Crystals of space group P3m1 that contain phosphorus: selection by band gap

This report covers a search among 13 crystals of space group P3m1 that contain phosphorus for a band gap of 0.74 eV within 0.06 eV. Each candidate is calculated separately with PBE in PySCF 2.15.1. The geometries were taken from a previous relaxation with PBEsol.

The mean atomic mass is already known for all candidates and is listed as follows.

| candidate | mean atomic mass (u) |
|---|---|
| GaIn2SbP2 | 80.5 |
| AlBSbP | 47.6 |
| InBSbP | 69.6 |
| Tl2Pt4P3I3 | 138.6 |
| Al6As5P | 47.3 |
| AlGaPN | 35.4 |
| In3As2P | 87.5 |
| Al2SbP | 51.7 |
| YZnAgP2 | 64.8 |
| Al2GaP3 | 36.1 |
| AlTlPt4P3I3 | 123.8 |
| Cd2PCl | 72.8 |
| GaIn2P3 | 65.4 |

Guiding rule, from earlier results for crystals of space group P3m1 that contain phosphorus: the mean atomic mass and the band gap mostly move in opposite directions, so a higher mean atomic mass points to a smaller band gap. The search begins with Al6As5P, for which the result is 1.52 eV. Too high. Moving to a higher mean atomic mass, In3As2P (87.5 u) is calculated and yields 0.00 eV. A straight line through the last two results puts the target at a mean atomic mass of about 67.9 u. Of the remaining candidates, InBSbP (69.6 u) is nearest. It gives 0.28 eV. The result is too low. AlBSbP, with a lower mean atomic mass (47.6 u), follows and gives 0.71 eV. The value agrees with 0.74 eV within tolerance, which identifies this crystal as the one being searched for.